At what shear strain between [0001] and [1-100] does the band gap of SiC (P3m1) reach 1.625 eV within 0.009 eV? Runs with PBEsol in VASP settle this. Calculations are available only at 0, +1.12, +2.25 and +3.38 %, so the answer must be chosen from these settings.

In the first run, at +1.12 %, the value obtained is 1.575 eV.

With the value below the target and no slope available from one run, a second run is made at +2.25 %, giving 1.509 eV.

A straight line through the two latest results gives about +0.3 % for the target. The nearest available setting, 0 %, yields 1.625 eV.

With this result inside the tolerance, the search stops.